To find the biaxial strain in the (10-10) plane that gives TiO2 (P6_222) a minimum direct gap of 5.835 eV (within 0.010 eV), I ran GPAW 26.7.0 with GLLB-SC at several settings. All crystal structures come from an earlier relaxation with PBE. The calculations can only be done at -2, -1, 0, +1 and +2 %, so those are the values to pick from.

The first run, at 0 %, gave 5.802 eV. The value was too low. With one point I didn't know the direction, so I tried −1 %. That gave 5.859 eV. Between −1 % and 0 % there is no other setting. The target of 5.835 eV is between their results, yet neither is within the tolerance. So I stop here. The closest is −1 %, at 5.859 eV. Interpolating gives about −0.6 %.